Strain along [001] under uniaxial stress as a handle on the maximum zone-centre phonon frequency without LO shift of LaAlO3 (I4/mcm)

I looked for the strain along [001] under uniaxial stress that brings the maximum zone-centre phonon frequency without LO shift of LaAlO3 (I4/mcm) to 743.6 cm⁻¹, within 2.0 cm⁻¹, using PBE in VASP 6.6.1. For reference, the setup only allows runs at -3, -1.5, 0, +1.5 and +3 %.

First run: 0 %, giving 729.6 cm⁻¹. Too low. With only one point it isn't clear which way to move, so I tried -1.5 % next and got 743.0 cm⁻¹. This one is inside the tolerance, which ends the search.